Here is how I searched 12 crystals of space group P6_3mc for a density of 3.28 g/cm³, to within 0.10 g/cm³. Each candidate was calculated separately with PBEsol in VASP.

Here are the candidates with their mean atomic mass, which I had beforehand:

\begin{tabular}{lr}
\hline
candidate & mean atomic mass (u) \\
\hline
BN & 12 \\
GaN & 42 \\
LiH & 4 \\
CdSe & 96 \\
ZnS & 49 \\
AlN & 20 \\
CsH & 67 \\
MgO & 20 \\
CdF2 & 50 \\
NaFeN & 31 \\
PbS & 120 \\
TiO2 & 27 \\
\hline
\end{tabular}

Among crystals of space group P6_3mc, a higher mean atomic mass has mostly gone with a higher density in earlier results. I let that steer which candidate to try.

First up was LiH, at 0.75 g/cm³. Too low. Next I took CdF2, whose mean atomic mass is higher (50 u), and got 6.26 g/cm³. From a linear estimate based on the last two results, the target should be near a mean atomic mass of 25 u. The closest remaining candidate is TiO2, at 27 u, which gave 3.63 g/cm³. Too high. Next I took AlN, whose mean atomic mass is lower (20 u), and got 3.25 g/cm³. So this is the crystal I was looking for, and I stopped after four runs.